**Finding the strain along [010] under uniaxial stress at which TiTaO4 (Cmmm) reached a chosen volume per atom**

For TiTaO4 (Cmmm), we looked for the strain along [010] under uniaxial stress at which the volume per atom was 11.394 Å³, give or take 0.010 Å³. We ran PBE in VASP 6.6.1 at one setting after another. We could only run calculations at -3, -2, -1 and 0 %, so we limited the search to these settings.

Our first run was at 0 %. It gave 11.460 Å³. At this point the value was too high. We knew that stretching a crystal usually gives it more volume, so we chose -1 % as the next setting, on the side that this pointed to. It gave 11.388 Å³. This was within the tolerance, so the search stopped here. By interpolating between the runs, we found that the value would be exactly 11.394 Å³ at about -0.92 %.